Setting the maximum zone-centre phonon frequency without LO shift of TiCoSb (half-Heusler) by varying the biaxial strain in the (111) plane

We ask at which biaxial strain in the (111) plane the maximum zone-centre phonon frequency without LO shift of TiCoSb (half-Heusler) reaches 288.86 cm⁻¹, within 1.00 cm⁻¹. We answer this with PBEsol calculations in VASP 6.6.1. Calculations are available only at -3, -2, -1 and 0 %.

We start at −1 %. This gives 272.30 cm⁻¹.

This value is too low. One run does not show the direction, so we try 0 %. It gives 264.00 cm⁻¹.

A linear estimate places the target near −3.0 %. The closest available setting is −3 %. The run gives 288.27 cm⁻¹.

The target, 288.86 cm⁻¹, is thus met within the tolerance. In total the search took three runs.